**Finding the strain along [100] under uniaxial stress at which SrCa2Ti3O9 (Amm2) reaches a given band gap**

At which strain along [100] under uniaxial stress does SrCa2Ti3O9 (Amm2) have a band gap of 2.402 eV, within 0.010 eV? The calculations below, done with PBEsol in Quantum ESPRESSO, answer this. The available settings for runs are -4.5, -3, -1.5 and 0 %, and no others.

At 0 %, the first run gives 2.109 eV.
With the first run at the limit of the range giving a value that was too low, every remaining setting lies on one side of it. Next in line was −1.5 %, which gave 2.184 eV.
Still short of the target in the right direction. A run at −4.5 %, further on, gives 2.400 eV.
This lies within the tolerance of the target, which ends the search.